**Protocol: finding a chosen transverse speed of sound within a set of crystals of four elements**

This experiment searches 10 crystals of four elements for a transverse speed of sound of 3.8 km/s, allowing 0.1 km/s either way. Each candidate is calculated separately with SevenNet-l3i5, using SevenNet.

For each candidate, the table lists the volume per atom obtained in earlier calculations.

| candidate | volume per atom (Å³) |
|---|---|
| CsLaBi2O7 (P4/mmm) | 18.15 |
| Zr2HfTiN2 (Pm) | 15.22 |
| Y4AlGaN6 (Cm) | 15.65 |
| Ta3W3C2N (P3) | 13.09 |
| Cu2HgSiO4 (Pmn2_1) | 12.60 |
| Cs2AlGaS4 (C2) | 32.92 |
| Al5Ni2Cu2Pt (P3m1) | 14.42 |
| HfTiMn2O6 (R3) | 11.84 |
| SrIr2PbO6 (Pmn2_1) | 12.83 |
| TiTaNbC3 (Imm2) | 10.97 |

The choice of candidates is guided by a trend seen in earlier results for crystals of four elements: where the volume per atom is larger, the transverse speed of sound is mostly lower.

The first candidate is Cu2HgSiO4, with a transverse speed of sound of 1.9 km/s.

Because the last result falls short of the target, TiTaNbC3 is taken next for its smaller volume per atom of 10.97 Å³. Its result is 4.5 km/s.

Assuming a linear relation through the last two results, the target corresponds to a volume per atom of about 11.41 Å³. The remaining candidate closest to this is HfTiMn2O6, with a volume per atom of 11.84 Å³, and it yields 2.9 km/s.

The search is concluded at this step. Given the rule that guided it and the values obtained, the volume per atom sought lies between 10.97 Å³ and 11.84 Å³. Among the candidates that have not been tried, there is none in this range. For comparison, the closest result was that of TiTaNbC3, at 4.5 km/s, after three runs in total.